Target: a volume per atom of 21.7 Å³ for AlP (wurtzite), within 0.1 Å³. Calculations with RPBE in SIESTA search over share of P replaced by As. Available settings for runs: 0, 16.7, 66.7, 83.3 and 100 %, and none in between.

At 66.7 %, the result is 23.2 Å³. Too high so far. With a single run the direction is unknown, so 83.3 % is tried next: 23.7 Å³. A straight line through the last two runs reaches the target at about 17 %. The nearest available setting, 16.7 %, gives 21.7 Å³. This is within tolerance of the target, 21.7 Å³, and the search ends after three runs.